This search covers 12 crystals of space group Cm. The goal is a maximum zone-centre phonon frequency without LO shift of 789 cm⁻¹ within 20 cm⁻¹, and we calculate candidates one at a time using MACE-MPA-0 in MACE. The table below lists the volume per atom for each candidate, taken from earlier calculations.

```
candidate   volume per atom (Å³)
ScGaBN3                   10.273
Mg5SeS4                   24.047
YAl3Ga2N6                 12.049
MgZn3Se4                  24.636
Ta3NbN4O4                 13.921
La2LuYO6                  14.879
Al4GaAsP4                 21.232
Al2GaIn3N6                13.323
FePdB                     10.619
Ta3NbC5                   12.294
Zr2Hf4C3N3                12.221
Al3Ga2AsN6                11.845
```

Earlier results for crystals of space group Cm show that those with a larger volume per atom mostly have a lower maximum zone-centre phonon frequency without LO shift, which helps choose where to look next.

First up is Al2GaIn3N6, with a maximum zone-centre phonon frequency without LO shift of 698 cm⁻¹. Below the target. FePdB has a smaller volume per atom, 10.619 Å³, and gives 496 cm⁻¹. With FePdB, the result went the wrong way despite the rule of thumb. The volume per atom is not the whole story, but we continue. Since the value is too low, ScGaBN3 is chosen for its smaller volume per atom of 10.273 Å³. Its result is 797 cm⁻¹. This is the crystal we were looking for, so the search stops here.